The target is an in-plane stress of -7.15 GPa for NiPt3Si2Ge2 (Pm), with a tolerance of 0.60 GPa, and the setting to be varied is the biaxial strain in the (001) plane. The calculations are done with PET-OMat-S in UPET. Only the settings -3, -1.5, +1.5 and +3 % are available for the runs.

The initial run is made at +1.5 % and gives 3.13 GPa.

So far the value is too high. Since more stretching needs more tensile stress, the next setting should lie on the side that corrects this, and -3 % was chosen. It gave -7.14 GPa.

With -7.14 GPa at -3 %, the target of -7.15 GPa is met, after two runs in total.